# Finding the pressure that gives Sr2HfSnO6 (P4/mmm) the wanted band gap

What we want is the pressure at which Sr2HfSnO6 (P4/mmm) has a band gap of 3.71 eV, give or take 0.06 eV. To find it, we run r2SCAN calculations in VASP. Before any of these calculations, the crystal structures had been relaxed with PBE, which is another method. Here the choice is fixed in advance: a run is possible at 0, 4, 8 and 16 GPa and at no other setting.

First we try 0 GPa, which gives 3.12 eV.

Because the first run used an extreme setting and undershot, every remaining candidate lies on the same side. Next up is 4 GPa, and it comes out at 3.43 eV.

Drawing a straight line through these two points, the target falls at roughly 7.6 GPa. We go to 8 GPa, the closest setting we can use, and get 3.72 eV.

That is within the tolerance, so we stop.